I go through 11 crystals of four elements one by one, calculating the minimum direct gap with PW91 in GPAW 26.7.0, until one is within 0.10 eV of 2.00 eV. Structure relaxation was done earlier, with PBEsol. The mean atomic mass of each candidate, known before the search:

```
candidate   structure  mean atomic mass (u)
Ca2ZrTiO6      P4/mmm                    32
Si2GePbO8          C2                    39
GaInCu2O4       P-3m1                    47
RbLiMgF4       P4/mmm                    28
GaInCdO4          R3m                    52
CaInTlN2           Cm                    77
Li2TaSbO6          R3                    41
HfSiSn2O8        P2/m                    48
HgPb2Te2Se       P3m1                   158
AlGaSbAs         Pmm2                    73
BaSrZr2O6        Pmm2                    50
```

My choice follows earlier results for crystals of four elements, in which a higher mean atomic mass mostly came with a smaller minimum direct gap.

I start with AlGaSbAs: 0.33 eV. Too low, so next a crystal with a lower mean atomic mass: Si2GePbO8, at 39 u. It gives 2.05 eV. That is the one. I stop here.